To find the biaxial strain in the (0001) plane at which YGe2SbTe5 (P3m1) has a band gap of 0.48 eV within 0.01 eV, runs at several settings are calculated with LDA in GPAW 26.7.0. The geometries come from an earlier relaxation with rev-vdW-DF2. Calculations are available only at -1.5, -0.75, 0, +0.75 and +1.5 %.

The calculation at 0 %, the first in the series, gives 0.51 eV. This is above the target. One run does not show which way to go, so a second run is made at −0.75 %. It gives 0.53 eV. Since the value moved away from the target, a run on the other side is made at +0.75 %. It yields 0.48 eV. The target is reached within the tolerance, and the search finishes here.